Which of 9 crystals of space group I4/mmm reaches a Young's modulus of 445.7 GPa, within 7.0 GPa? To answer this, I computed the Young's modulus of one candidate at a time with MACE-MPA-0 in MACE. Table 1 lists the mean nearest-neighbour distance of each candidate, taken from earlier calculations.

| candidate | mean nearest-neighbour distance (Å) |
|---|---|
| MoSn2 | 2.9110 |
| In3Sn | 3.3749 |
| Ba4TaNbAl2O12 | 2.1585 |
| Au8Pt | 2.9077 |
| Na12I2BrClO4 | 2.5381 |
| V7Mn | 2.5501 |
| HfTi2CN2 | 2.1463 |
| Ca8Sb4H2O | 2.6159 |
| ZnCd4O5 | 2.2582 |

Earlier results for crystals of space group I4/mmm show that those with a larger mean nearest-neighbour distance mostly have a lower Young's modulus. I used this trend to guide the choice of candidates.

I started the search with V7Mn, whose Young's modulus came out as 160.4 GPa.

This is too low, so I turned to a crystal with a smaller mean nearest-neighbour distance: HfTi2CN2, whose mean nearest-neighbour distance is 2.1463 Å. It gave 444.8 GPa.

This agrees with 445.7 GPa within the tolerance, so no further candidates needed to be examined.